To find out which strain along [001] under uniaxial stress gives Al3Fe5 (Cmmm) a density of 6.90 g/cm³, within 0.01 g/cm³, we carry out a series of LDA calculations in the unnamed code. Calculations are available only at the following settings: -1.5, -0.75, 0, +0.75 and +1.5 %.

The first run, at 0 %, gives 6.93 g/cm³. With the result too high, we can rely on a simple physical fact: stretching a crystal usually lowers its density. The setting that this suggests next is +0.75 %, and it gives 6.90 g/cm³. The result lies within the tolerance of the target value, so no further runs are needed.